The aim was to find the strain along [001] under uniaxial stress at which the minimum direct gap of La2Sn2O7 (Fd-3m) reached 3.421 eV, within 0.005 eV. This was answered with r2SCAN calculations in VASP 6.6.1. The set of settings was fixed in advance at -3, -2, -1 and 0 %, so runs could be made at these values only.

The search began at 0 %, which gave 3.523 eV. After the first run at an extreme setting gave a value that was too high, the search was limited to settings on one side. The result for −2 % was 3.462 eV. A linear estimate from the last two runs put the target at about −3.3 %. The run was made at −3 %, the nearest available, and gave 3.422 eV. This was within the tolerance, and the search ended after three runs.